The aim of this search is the biaxial strain in the (110) plane that brings the density of Al5CuWMo (P4/mmm) to 6.388 g/cm³ within 0.030 g/cm³. All runs use PBE in VASP. I have set up calculations at -3, -1.5, 0, +1.5 and +3 % only. Settings between these values are not possible.

My first calculation was at 0 %. The result is 6.710 g/cm³. The value so far was too high. Since stretching a crystal usually lowers its density, I moved to +1.5 %, on the side this points to, and obtained 6.539 g/cm³. The linear estimate from the last two runs is about +2.8 %. At +3 %, the nearest setting I can use, the result is 6.373 g/cm³. With that, the target of 6.388 g/cm³ is met within the tolerance, after three runs in total.